Among 15 crystals of space group P6_3/mmc, a crystal is sought whose elastic constant C33 is 506.4 GPa ± 10.0 GPa. Candidates are calculated one by one with PET-OMat-S in UPET.

Earlier calculations give the following values of mean nearest-neighbour distance for the candidates.

| candidate | mean nearest-neighbour distance (Å) |
|---|---|
| RbBiTe2 | 3.320 |
| RbNiCl3 | 2.633 |
| ScCr2 | 2.626 |
| GaGeN2 | 1.875 |
| Ta2GaFe3 | 2.526 |
| MgVP2 | 2.479 |
| Zr4AlN3 | 2.370 |
| V3AlC2 | 2.137 |
| Al | 2.840 |
| ScIn3C3 | 2.292 |
| BaZrS3 | 2.747 |
| La2Ge | 3.204 |
| Hf4VN3 | 2.335 |
| Ti4CrN3 | 2.182 |
| Cr2AlN | 2.138 |

For crystals of space group P6_3/mmc, earlier results indicate that the elastic constant C33 is mostly lower where the mean nearest-neighbour distance is larger. The search uses this as a guide.

Starting with MgVP2, the calculated elastic constant C33 is 153.4 GPa.

Too low. Next: GaGeN2, with a smaller mean nearest-neighbour distance (1.875 Å). Result: 503.1 GPa.

The tolerance is met, and this crystal is the one looked for. The search took two runs.